### The mean nearest-neighbour distance of crystals of space group Amm2 compared with a target value

The task is to find, among 14 crystals of space group Amm2, one with a mean nearest-neighbour distance of 2.71 Å, to within 0.03 Å. Each candidate is calculated separately with PBE in SIESTA 5.4.2. The mean atomic mass of each candidate is already known and is listed in the table below.

```
candidate    mean atomic mass (u)
NbSe2F                      67.46
MgTa2SnO8                   52.74
Ti3Al4Mo3                   53.94
Al4As3N                     43.34
MgNb2SnO8                   38.07
La2AuSi3Ge3                 86.33
Sr4InAuN2                   86.29
La2CoPdSi4                  69.44
Zr3HfAl12                   48.50
LaYRe4Si2C2                105.28
MgV2SnO8                    31.07
RuW3Mo2                    140.75
ZrHfS3O                     63.65
SrTiO3                      36.70
```

For crystals of space group Amm2, previous results suggest a simple guide: where the mean atomic mass is higher, the mean nearest-neighbour distance is mostly larger as well. The candidates are picked with this in mind.

For ZrHfS3O, the first candidate, the calculated mean nearest-neighbour distance is 2.33 Å.

The value is too low. A higher mean atomic mass should help, so LaYRe4Si2C2 (105.28 u) is next. Its result is 2.23 Å.

Contrary to the rule of thumb, LaYRe4Si2C2 takes the value further from the target. Clearly the mean atomic mass is not the only factor, and we go on. Since the result lies below the target, we turn to a crystal with a higher mean atomic mass. This is RuW3Mo2, at 140.75 u, and it gives 2.69 Å.

This crystal meets the target of 2.71 Å, and the search stops after three runs.